Which of 13 crystals that contain indium has a maximum zone-centre phonon frequency without LO shift of 823.7 cm⁻¹, within 20.0 cm⁻¹? The maximum zone-centre phonon frequency without LO shift is calculated with MACE-MPA-0+D3(BJ) in MACE, one candidate at a time. Values of the bulk modulus from earlier calculations are given below for all candidates.

```
candidate    structure  bulk modulus (GPa)
Al2In3As5           Cm                  66
GaIn3Se4            Cm                  28
Al2InAs3          C222                  76
AlInO3            C2/m                 149
GaIn3Bi2As2      P-4m2                  50
GaInCu2O4         P2/m                 135
Al4GaInN6         P3m1                 171
Ga3In5S8          P3m1                  26
YScIn2N4          C2/m                 156
Y2GaInS6         P-6m2                  76
InSb3Te4Se2         Cm                  33
In8SiGeO16         P-1                  73
ScZn3InO6          R3m                 139
```

For crystals that contain indium, earlier results indicate that the maximum zone-centre phonon frequency without LO shift is mostly higher where the bulk modulus is higher. This serves as a guide.

Starting with GaIn3Bi2As2, the result is 208.5 cm⁻¹. This is too low, so a crystal with a higher bulk modulus is next: Al4GaInN6, with 171 GPa. It gives 813.1 cm⁻¹. The result matches the target of 823.7 cm⁻¹ within the tolerance. This crystal is the one looked for.